At which strain along [1-100] under uniaxial stress does the mean nearest-neighbour distance of CrMo3N4 (P-3m1) come to 2.1208 Å, within 0.0006 Å? This is determined from r2SCAN calculations carried out in the unnamed plane-wave code. Calculations can be carried out only at -1.6, -0.8, 0, +0.8 and +1.6 %.

The initial run is made at 0 % and yields 2.1180 Å. The current value is too low. It is known that stretching a crystal usually moves its atoms apart. The search therefore moves to +0.8 %, which yields 2.1194 Å. Linear estimation from the last two results places the target near +1.60 %. The closest setting available is +1.6 %, where the value is 2.1209 Å. The target, 2.1208 Å, is thus reached within the tolerance after three runs.